**Band gap of WMo3Se8 (Pmm2) as a function of biaxial strain in the (010) plane**

The question is which biaxial strain in the (010) plane brings the band gap of WMo3Se8 (Pmm2) to 1.26 eV, within 0.01 eV. It is answered by HSE06@PBE calculations carried out with GPAW. Structural relaxation had been carried out beforehand with r2SCAN+rVV10. Runs are available at -1.5, -0.75, 0, +0.75 and +1.5 % and at no intermediate or further settings.

The run at 0 % is the first and gives 1.33 eV. The result is too high. A second run at -1.5 % is needed to see the direction of the change and gives 1.39 eV.

A linear estimate based on the last two runs gives +1.75 %. This is rounded to the nearest available setting, +1.5 %, which gives 1.26 eV. This is sufficiently close to the target of 1.26 eV, so the search ends after three runs.